Calculations with MACE-MPA-0, run in MACE 0.3.16, are used to find the share of O replaced by P at which CO2 (Ima2) has a lattice parameter b of 6.46 Å to within 0.04 Å. Only the following settings can be calculated: 0, 4.17, 6.25 and 12.5 %.

A first run at 12.5 % yields 7.31 Å. Too high at the first, end-of-range setting. That leaves settings on one side only. The next, 4.17 %, gives 6.68 Å. From the last two runs, a linear estimate places the target at roughly 1.3 %. The run at 0 %, the nearest setting, yields 6.48 Å. This is within the tolerance, so the search ends.